# Matching a target mean nearest-neighbour distance of LaInO3 (Pnma) through adjustment of the biaxial strain in the (001) plane

For LaInO3 (Pnma), the biaxial strain in the (001) plane is to be found at which the mean nearest-neighbour distance equals 2.2110 Å within 0.0004 Å. To this end, a series of calculations is performed in UPET with PET-MAD-S 1.6. Runs were possible at -1, 0, +1 and +2 % only, and the discussion below is confined to these settings.

The first calculation, at -1 %, gives 2.2049 Å. At 0 %, the calculation gives 2.2086 Å. This setting was selected because the preceding value was too low and because stretching a crystal usually moves its atoms apart.

A linear estimate based on the last two runs places the target near +0.6 %. The closest setting that can be used is +1 %, and there the result is 2.2112 Å. The result agrees with the target of 2.2110 Å to within the tolerance, so no further runs are required.

In summary, the complete sequence of runs is set out in the following table.

```
strain (%)  mean nearest-neighbour distance (Å)
-1                                       2.2049
0                                        2.2086
1                                        2.2112
```